Calculations with PET-OMAD-S in UPET are used to determine the strain along [100] under uniaxial stress at which HfTi3Si2Ge2 (Pm) has a density of 6.990 g/cm³, to within 0.006 g/cm³. No settings other than -3.6, -2.4, -1.2 and 0 % were considered in the runs.

We begin at 0 %, where the calculation yields 6.950 g/cm³. The current value is too low, and the physics offers a clear guide here: stretching a crystal usually lowers its density. Following this, the search turns to -1.2 %, where the value is 6.993 g/cm³. The value falls within the tolerance, and the search stops here, having used two runs.